# In search of the right biaxial strain in the (010) plane: the strain normal to the plane of SrZr2PbO6 (Pmm2)

At which biaxial strain in the (010) plane does the strain normal to the plane of SrZr2PbO6 (Pmm2) come to −0.53 %, within 0.10 %? I tried to answer this with PBE calculations in Quantum ESPRESSO. Only the following settings could be computed: -1.6, -0.8, +0.8 and +1.6 %.

At +1.6 %, the result is −1.03 %. So far the value was too low. It is well established that a crystal that is stretched in a plane usually gets thinner across it, so the next setting to try was −0.8 %, and it gave 0.54 %.

The linear estimate from the last two runs is about +0.84 %. The nearest setting I can use is +0.8 %, which gives −0.52 %. That result lies within the tolerance, so three runs were all it took.